# Selection of crystals that contain indium by band gap

Starting from 16 crystals that contain indium, candidates were calculated one by one with r2SCAN in VASP 6.6.1 to find one with a band gap of 3.556 eV, within 0.090 eV.

Values of the mean nearest-neighbour distance were available from earlier calculations for all candidates. They are collected in the table below.

```
candidate,structure,mean nearest-neighbour distance (Å)
YIn2N3,C2/c,2.320
GaInCu2S4,I-42m,2.323
In2PN,P3m1,2.276
Cs2InAgCl6,Fm-3m,2.792
GaIn4AsP4,R3m,2.507
Sc4InN5,I4/mmm,2.242
ZrAlInC,P-6m2,2.410
Sc3Al3In2N8,Cm,2.082
InAu3Bi2,I4/mmm,2.855
InAuTe2,R3m,2.749
In2SeS2,Imm2,2.516
In3Cu,Cu3Au type,3.131
ZrTiInC,P-6m2,2.425
In2CdS4,I-4,2.489
VInO4,Cmcm,1.781
InAg4Sn2Sb,I4/mmm,2.850
```

The choice of the next candidate was guided by earlier results for crystals that contain indium: in these, a larger mean nearest-neighbour distance was mostly found together with a smaller band gap. The search began with ZrTiInC, whose band gap came out as 0.000 eV. To raise the value, a smaller mean nearest-neighbour distance was needed. VInO4, with a mean nearest-neighbour distance of 1.781 Å, came next and gave 3.538 eV. The value was within the tolerance, so this crystal was taken as the result of the search.